Here is how I searched 10 point defects in crystals that contain aluminium for a substitution energy of 4.1 eV, within 0.2 eV. The runs used rVV10 in the unnamed code, one candidate at a time. Here is the change in volume per atom of each candidate from earlier calculations.

| candidate | crystal structure | defect | change in volume (%) |
|---|---|---|---|
| AlB5N6 | Cm | Se-doped, cell of 36 atoms | 3.9 |
| Al3Ga5Se4S4 | P3m1 | Sb-doped, cell of 48 atoms | 1.7 |
| AlB6N7 | R3 | C-doped, cell of 56 atoms | 1.0 |
| LiAlO2 | P4_12_12 | Zn-doped, cell of 32 atoms | 3.4 |
| Al2GaTe3 | C2/m | Cd-doped, cell of 36 atoms | 0.2 |
| AlGe2SbTe5 | P3m1 | Sn-doped, cell of 36 atoms | 1.5 |
| Al4Se3S | P3m1 | Ge-doped, cell of 32 atoms | 0.3 |
| AlBP2 | C2/m | C-doped, cell of 48 atoms | -2.5 |
| AlGa7Se5S3 | P3m1 | In-doped, cell of 48 atoms | 0.8 |
| Al2SbP | P-4m2 | Si-doped, cell of 32 atoms | -1.6 |

For point defects in crystals that contain aluminium, earlier results show a clear trend. A larger change in volume per atom usually means a higher substitution energy. So I picked candidates with that in mind.

1. The first candidate was Ge-doped Al4Se3S. Its substitution energy came out at 1.8 eV.
2. That falls short. A crystal with a larger change in volume per atom should help, so I ran Zn-doped LiAlO2, whose change in volume per atom is 3.4 %. It gave 4.1 eV.

That matches 4.1 eV within the tolerance. This is the one. It took two runs.